## Determination of the thickness of a hydrogen-capped film with (10-10) faces at which SiC (wurtzite) attains a specified minimum direct gap

For SiC (wurtzite), runs with RPBE in GPAW were used to locate the thickness of a hydrogen-capped film with (10-10) faces that gives a minimum direct gap of 3.561 eV ± 0.030 eV. The crystal structures were relaxed beforehand with PBEsol. Calculations are available only at the following settings: 5.3, 8, 10.7 and 13.3 Å.

A first calculation at 8 Å gives 3.220 eV.

Being too low, the result calls for a second run. With no direction known from one run, 10.7 Å is chosen, giving 3.069 eV.

The direction of the last step was wrong, so 5.3 Å is tried next, with a result of 3.551 eV.

The result is close enough to 3.561 eV, so no further runs are needed. The search took three runs.